Which of 10 crystals of space group P4mm reaches a formation energy of −1.812 eV/atom, within 0.040 eV/atom, is settled by calculation. With PBE in CP2K 2026.2, the candidates are treated one at a time.

Previous calculations provide the mean nearest-neighbour distance for all candidates. They are shown in the table that follows.

| candidate | mean nearest-neighbour distance (Å) |
|---|---|
| ReMoO6 | 1.829 |
| HfAlCu2 | 2.619 |
| LiBiSe2 | 2.707 |
| MnCr3GaIn | 2.494 |
| SrZrNi4Si4 | 2.434 |
| Ti2HgN2 | 2.103 |
| CaSc2Sn2 | 2.926 |
| CuBiO2 | 2.144 |
| VAlCoCu | 2.492 |
| ZnAlGe | 2.695 |

Earlier results for crystals of space group P4mm show that those with a larger mean nearest-neighbour distance mostly have a higher formation energy. This guides the choice of the next candidate. Starting with ZnAlGe, we find a formation energy of 0.180 eV/atom. This is too high, so the next candidate should have a smaller mean nearest-neighbour distance: ReMoO6, with a mean nearest-neighbour distance of 1.829 Å. It gives −1.787 eV/atom. Its result lies within the tolerance of the target, so this is the crystal sought, found after two runs.